Finding the biaxial strain in the (001) plane that gives Ba2TiPbO6 (Amm2) a chosen density

At which biaxial strain in the (001) plane does the density of Ba2TiPbO6 (Amm2) reach 6.95 g/cm³, within 0.03 g/cm³? We answer this with PBE calculations in VASP. The setting must come from the list -1.5, 0, +1.5 and +3 %, as these are the only values at which a run is possible.

At −1.5 %, the starting point, the calculation yields 7.00 g/cm³.

So far the value is too high. Given that stretching a crystal usually lowers its density, the search turns to 0 %, where the calculation yields 6.87 g/cm³. Both −1.5 % and 0 %, two adjacent settings, miss the tolerance, although their results enclose the target 6.95 g/cm³. The best available choice is −1.5 %, with 7.00 g/cm³. Linear interpolation between the two results gives about −0.9 % as the point where the target lies.